Sought: a crystal among 9 crystals that contain germanium whose transverse speed of sound is 3.1 km/s, within 0.1 km/s. The transverse speed of sound is obtained with MACE-MPA-0 in MACE 0.3.16, for one candidate at a time. Listed below, for each candidate, is the volume per atom as obtained in earlier calculations.

```
candidate     structure  volume per atom (Å³)
NiPdIr2Si3Ge         Pm                  14.4
YTaGe2           Pmc2_1                  19.3
Ni3PtSi4Ge4      I4/mmm                  15.6
Pd6SiGe2          P-62m                  15.1
Pt6Si3Ge           C2/m                  15.6
BaGeO3             R-3m                  13.7
GeSe2             I-42d                  28.8
Ge3SnTeSe3       P4/mmm                  25.1
LaSi2Ge2          P-3m1                  21.8
```

Among crystals that contain germanium, a larger volume per atom has mostly been found together with a lower transverse speed of sound in earlier results, and the selection was guided accordingly.

For the first candidate, NiPdIr2Si3Ge, a value of 2.7 km/s is found. With the result too low, BaGeO3 is taken next, as its volume per atom of 13.7 Å³ is smaller. It gives 3.1 km/s. The target 3.1 km/s is thereby met, so this crystal was taken as the one looked for.